# Identification of a crystal with a given change in volume per atom among point defects in crystals that contain selenium

The question is which of 11 point defects in crystals that contain selenium has a change in volume per atom of -2.71 %, within 0.08 %. The change in volume per atom is calculated for one candidate at a time with MACE-MPA-0+D3(BJ) in MACE. The distance to the site's neighbours of each candidate is known from earlier calculations and is listed in the following table.

```
candidate   crystal structure                                            defect  mean distance to neighbours (Å)
GaIn3Se3S                P3m1  8.33% Sn, −2% biaxial strain in the (0001) plane                           2.5919
Zn6SeS5                  P3m1                        Al-doped, cell of 36 atoms                           2.2790
Cd4Hg2SeS5               P3m1                        Bi-doped, cell of 36 atoms                           2.8072
MgZn3Se2S2               P3m1                        Cd-doped, cell of 32 atoms                           2.5916
CdSe                 wurtzite                         C-doped, cell of 36 atoms                           2.2369
W2Mo2Se5S3               P3m1                         V-doped, cell of 36 atoms                           2.4218
GaIn3Se4                 P3m1    25% Sb, −2% biaxial strain in the (0001) plane                           2.8810
Ga3InSe4                 P3m1                        Pb-doped, cell of 32 atoms                           2.6976
Mo4TeSe5S2               P3m1                         P-doped, cell of 36 atoms                           2.3964
Bi3SbTe5Se                R3m                         S-doped, cell of 40 atoms                           2.7866
Mo4Se5S3                 P3m1                         P-doped, cell of 36 atoms                           2.3987
```

For point defects in crystals that contain selenium, previous calculations indicate that the change in volume per atom is mostly larger where the distance to the site's neighbours is larger. The candidates are selected on this basis.

Starting with Pb-doped Ga3InSe4, one obtains 0.04 %. This is too high, so a crystal with a smaller distance to the site's neighbours is taken next: C-doped CdSe, with a distance to the site's neighbours of 2.2369 Å. It gives -2.66 %. At -2.66 %, the value for C-doped CdSe lies within the tolerance, which concludes the search after two runs.